## Looking through crystals that contain oxygen for a given band gap

I am looking for a crystal among 15 crystals that contain oxygen whose band gap is 4.20 eV, within 0.20 eV. Each candidate is calculated in turn with evGW0@r2SCAN in VASP. Before these calculations, all structures were relaxed with PBEsol.

Here is the mean atomic mass of each candidate, known beforehand.

```
candidate          mean atomic mass (u)
ZnAlGaO4 (Imma)                      32
Al2O3 (Cmcm)                         20
Ca2MgO3 (Immm)                       25
Mg2GeO4 (spinel)                     26
Ba2NiPtO6 (P3m1)                     62
Ca2Hf2S3O3 (Fmm2)                    58
Zr2N2O (I4/mmm)                      45
LiGaO2 (R-3m)                        27
BaPtO3 (P6_3mc)                      76
Li8GeSnO8 (Amm2)                     21
BiO2 (C2/c)                          80
Li4SnO4 (Cmcm)                       23
Li4GeO4 (Cmcm)                       18
SbO2 (C2/c)                          51
Al2O3 (I4/mmm)                       20
```

The choice is guided by earlier results for crystals that contain oxygen. In these, crystals with a higher mean atomic mass mostly have a smaller band gap.

1. First candidate: BiO2, with a band gap of 2.47 eV.
2. The value falls short, so I move to Ca2Hf2S3O3, where the mean atomic mass is lower (58 u). It gives 3.35 eV.
3. A straight line through the last two results puts the target at a mean atomic mass of about 37 u. Of those left, ZnAlGaO4 comes nearest (32 u). It gives 5.89 eV.
4. A linear estimate from the last two results gives a mean atomic mass of about 49 u. The closest remaining candidate is SbO2 (51 u). Its result is 4.13 eV.

This is the crystal that was looked for, so the search ends here.